## Crystals that contain lithium screened for a target volume per atom

The aim is to identify, among 13 crystals that contain lithium, one with a volume per atom of 28.652 Å³ (within 0.700 Å³), calculating candidates one after another with PBE+D3(BJ) in the unnamed code.

Below, the candidates are listed together with their mean atomic mass, which is known beforehand.

```
candidate     structure  mean atomic mass (u)
KLiH2O2              C2                  13.3
LiV2O5             Pmmn                  23.6
LiNb2O5            Pmmn                  34.1
NaLiNb2Br12          Pc                  73.4
LiBiBr2Cl2         Cmmm                  74.4
Li2Nb4O11          C2/m                  33.0
LiAsF4             C2/m                  26.3
LiAsBr4            C2/m                  66.9
LiPO2              P3m1                  17.5
Li3Al2GaS6           C2                  28.1
Li2SiPbO4          Pmmm                  39.1
Li2Ga2TeSe3        P3m1                  64.7
Li2TaNbN2Cl2      P-6m2                  48.3
```

For crystals that contain lithium, earlier results indicate that the volume per atom is mostly larger where the mean atomic mass is higher. This relation was used to choose candidates.

First in line is Li2SiPbO4, yielding 10.540 Å³. Below target. Next is LiBiBr2Cl2, chosen for its higher mean atomic mass (74.4 u), with the result 28.297 Å³. This crystal is therefore the one sought, and the search ends here.